Goal: find the share of S replaced by Te that brings the density of BaS (rock salt) to 5.248 g/cm³ within 0.040 g/cm³, using PET-OMAD-S calculations in UPET. For this check, calculations are possible at 0, 25, 50, 75 and 100 % only, and I cannot add intermediate settings.

A first calculation at 50 % yields 4.840 g/cm³.
This is below the target, but one run alone does not show the trend. The second run, at 75 %, gives 5.055 g/cm³.
A straight line through the last two runs reaches the target at about 97 %. The nearest available setting is 100 %, which gives 5.254 g/cm³.
That is within tolerance, so I stopped there.